## Crystals of the CsCl type: looking for a given density

We are looking for a crystal among 9 crystals of the CsCl type whose density is 9.26 g/cm³, give or take 0.30 g/cm³. Each candidate is calculated separately with MACE-MPA-0 in MACE. The table below lists the mean atomic mass of each candidate, which is already known.

```
candidate  mean atomic mass (u)
AlSb                         74
TaPt                        188
AuMo                        146
InSb                        118
MnGa                         62
GaSb                         96
HfCo                        119
TiFe                         52
SrHg                        144
```

Within crystals of the CsCl type, earlier results link the two properties. Crystals with a higher mean atomic mass mostly have a higher density, and we pick the next candidate with this in mind.

1. Our first candidate, AuMo, gives a density of 14.21 g/cm³.
2. That is too high, so we move to a crystal with a lower mean atomic mass: AlSb, at 74 u. It gives 5.60 g/cm³.
3. From a straight line through the last two results, the target should sit at a mean atomic mass of about 105 u. GaSb, with 96 u, is the nearest remaining candidate and gives 6.91 g/cm³.
4. A straight line through the last two results puts the target at a mean atomic mass of about 135 u. Among the remaining candidates, SrHg comes nearest (144 u), and it gives 7.30 g/cm³.

After four runs, the search ends without a match. Going by the results so far and the rule we used to choose candidates, the crystal we want should have a mean atomic mass between 144 u and 146 u, but none of the untried candidates falls in that range. The closest result was the one for SrHg, at 7.30 g/cm³.